The target is an elastic constant C11 of 258.73 GPa for LiRhO2 (R-3m), within 0.50 GPa, and the setting to be found is the biaxial strain in the (0001) plane. All runs use PBEsol in Quantum ESPRESSO. The available settings are limited to -3, -2, -1 and 0 %, and no runs are possible between or beyond them.

The search begins at −2 %. The result is 263.78 GPa.

This is too high, and one run alone does not show which way to go, so a second run is made at −1 %. It gives 260.87 GPa.

From the last two runs, a linear estimate places the target near −0.3 %. The run at 0 %, the nearest available setting, gives 258.84 GPa.

The value falls within the tolerance of the target, which completes the search in three runs.